This search goes through 13 crystals of space group I-42m, calculating the minimum direct gap of each in turn with LDA in GPAW 26.7.0, until one reaches 3.312 eV within 0.100 eV. The volume per atom of each candidate is known from earlier calculations, as listed below.

\begin{tabular}{lr}
\hline
candidate & volume per atom (Å³) \\
\hline
ScGaCu2S4 & 18.8 \\
ZnCu2SiSe4 & 20.1 \\
Zn2SiO4 & 11.8 \\
ZnCu2SiTe4 & 25.1 \\
Mg2AlAgSe4 & 24.3 \\
Rb2AlInSe4 & 27.0 \\
Mg2AlCuSe4 & 22.9 \\
AlIn3Sb4 & 31.9 \\
NiSi3P4 & 17.0 \\
Zr3TiO8 & 10.5 \\
NaAg2PS4 & 20.9 \\
Ga4As3P & 21.7 \\
LuYAl2O6 & 9.6 \\
\hline
\end{tabular}

Guiding the choice is a trend from earlier results for crystals of space group I-42m: those with a larger volume per atom mostly have a smaller minimum direct gap.

The first candidate is AlIn3Sb4, and its minimum direct gap comes out as 0.175 eV. Too low. Turning to a smaller volume per atom, the next candidate is NiSi3P4 (17.0 Å³), which gives 0.478 eV. That is too low, so a crystal with a smaller volume per atom is next: LuYAl2O6, whose volume per atom is 9.6 Å³. It gives 3.708 eV. From the last two results, a straight line points to a volume per atom near 10.5 Å³. Running Zr3TiO8, at 10.5 Å³, gives 3.550 eV. Since the result exceeds the target, Zn2SiO4 follows, with a larger volume per atom of 11.8 Å³, and yields 3.269 eV. The search ends here, after five runs: this crystal meets the target, 3.312 eV.